Setting the band gap of Sr2ZnS3 (Pnma) by biaxial strain in the (001) plane

This search determines the biaxial strain in the (001) plane that brings the band gap of Sr2ZnS3 (Pnma) to 3.454 eV (tolerance 0.010 eV). Each run is an HSE06@PBE calculation in GPAW. Crystal structures were taken from earlier PBE relaxations. Runs are available only at -2.4, -1.2, 0, +1.2 and +2.4 %.

We begin at -1.2 % and obtain 3.526 eV. Since the result lies above the target and the direction of change is not yet known, a second run follows at 0 %: 3.488 eV. A linear estimate from the last two runs puts the target near +1.1 %. The closest setting available is +1.2 %, and it yields 3.417 eV. The target of 3.454 eV lies between the results for the neighbouring settings 0 % and +1.2 %, but neither is within the tolerance. The closest is 0 %, with 3.488 eV. A straight line between the two results reaches the target at about +0.6 %.